**The biaxial strain in the (001) plane at which PbS (rock salt) reaches a target mean nearest-neighbour distance**

We determine the biaxial strain in the (001) plane at which PbS (rock salt) has a mean nearest-neighbour distance of 2.973 Å. The tolerance is 0.001 Å. Calculations use r2SCAN as implemented in VASP 6.6.1. Calculations are available only at 0, +1, +2 and +3 %.

We start at 0 %. This gives 2.987 Å. The opening run, at an extreme setting, returns too high a value. This leaves settings on one side only. With +2 %, the result is 2.972 Å. This is within the tolerance, so no further run is needed. By interpolation, the setting for exactly 2.973 Å is about +1.87 %.